This search looks for a minimum direct gap of 4.597 eV, within 0.100 eV, among 11 crystals that contain fluorine, calculating one candidate at a time with LDA in GPAW with local orbitals. All calculations use structures previously relaxed with PBE+D3(BJ).

For guidance, the mean atomic mass of each candidate is given here.

```
candidate           mean atomic mass (u)
LiSbBr2F2 (Pmn2_1)                 54.42
BiAsN2F2 (C2/c)                    58.32
AgSbBr2F2 (Pmn2_1)                 71.24
HfBr2F2 (Cmmm)                     75.26
SeF4 (P2_12_12_1)                  30.99
CuSbBr2F2 (Pmn2_1)                 63.85
TeF4 (P2_12_12_1)                  40.72
TiBr2F2 (Cmmm)                     49.13
SnBr2F2 (Cmmm)                     63.30
HfTiF8 (P2)                        37.83
SF4 (P2_12_12_1)                   21.61
```

For crystals that contain fluorine, earlier results show mean atomic mass and minimum direct gap mostly moving in opposite directions. A higher mean atomic mass therefore points to a smaller minimum direct gap.

Candidate one is BiAsN2F2, at 2.054 eV. Too low, so the search moves to a lower mean atomic mass and takes SeF4 (30.99 u), which yields 3.986 eV. A linear estimate gives a mean atomic mass of about 22.35 u for the target. Among those left, SF4 with 21.61 u is closest, and its value is 4.507 eV. That matches the target of 4.597 eV, so this is the crystal sought. The search ends after three runs.